Finding the biaxial strain in the (0001) plane that gives Zn2GaIn3O8 (R-3m) the right volume per atom

The aim here is to find the biaxial strain in the (0001) plane at which the volume per atom of Zn2GaIn3O8 (R-3m) reaches 11.70 Å³, within 0.03 Å³. Calculations with PBEsol in Quantum ESPRESSO provide the answer. Because runs can only be performed at -2.4, -1.2, 0, +1.2 and +2.4 %, the question comes down to choosing among these settings.

At 0 %, the opening run comes out at 12.07 Å³. So far the result is too high. Physics offers a guide here: stretching a crystal usually gives it more volume. Following that hint, the next run uses -2.4 % and yields 11.72 Å³. This result is close enough to the target of 11.70 Å³, and the search stops.